The search covers 13 crystals with the rock-salt structure for a maximum zone-centre phonon frequency without LO shift of 200.33 cm⁻¹ ± 20.00 cm⁻¹. Each candidate is calculated separately with LDA in GPAW 26.7.0. The table lists the bulk modulus of every candidate, taken from earlier calculations.

| candidate | bulk modulus (GPa) |
|---|---|
| HfN | 310.4 |
| TaC | 360.6 |
| TiGe | 129.2 |
| ZrC | 249.1 |
| ScN | 229.9 |
| PbSe | 58.8 |
| PbS | 65.6 |
| GeSn | 70.7 |
| AlAs | 91.8 |
| TiC | 285.1 |
| LaAs | 75.8 |
| ZnTe | 71.5 |
| InTe | 54.3 |

Among crystals with the rock-salt structure, a higher bulk modulus has mostly gone with a higher maximum zone-centre phonon frequency without LO shift in earlier results. The search uses this to choose candidates.

Starting with ScN, the calculated maximum zone-centre phonon frequency without LO shift is 313.05 cm⁻¹. To bring the value down, AlAs (bulk modulus 91.8 GPa, so lower) is tried: 195.36 cm⁻¹. That meets the target within the tolerance. This crystal is the one sought, and the search ends here.